# Tuning the mean nearest-neighbour distance of LaCd2Ru2B (P4/mmm) through the biaxial strain in the (001) plane

The aim is to find the biaxial strain in the (001) plane at which the mean nearest-neighbour distance of LaCd2Ru2B (P4/mmm) reaches 2.493 Å, within 0.002 Å. Calculations with r2SCAN in the unnamed plane-wave code are used to answer this. At settings other than 0, +1.5, +3 and +4.5 %, no runs could be done.

The first run, at 0 %, gives 2.470 Å. Up to this point the value was too low. It is known that stretching a crystal usually moves its atoms apart, so the search moved to +1.5 % and obtained 2.481 Å. A linear estimate from the last two runs puts the target at about +3.1 %, so the next run is at +3 %, the nearest setting available. It gives 2.492 Å. This is within the tolerance, so the search ended after three runs.